This search looks for the biaxial strain in the (0001) plane that gives InSb (wurtzite) a mean nearest-neighbour distance of 2.860 Å. The tolerance is 0.002 Å. Each run uses AM05 in SIESTA. Settings are fixed in advance. They are -2, -1, 0, +1 and +2 %, and runs are possible at these only.

The search starts at 0 %. The result is 2.842 Å. So far the result is too low. Since stretching a crystal usually moves its atoms apart, the search moves to +1 %. That run gives 2.854 Å. The last step closed part of the gap. Going further, to +2 %, gives 2.859 Å. The target is met. The search ends here, after three runs.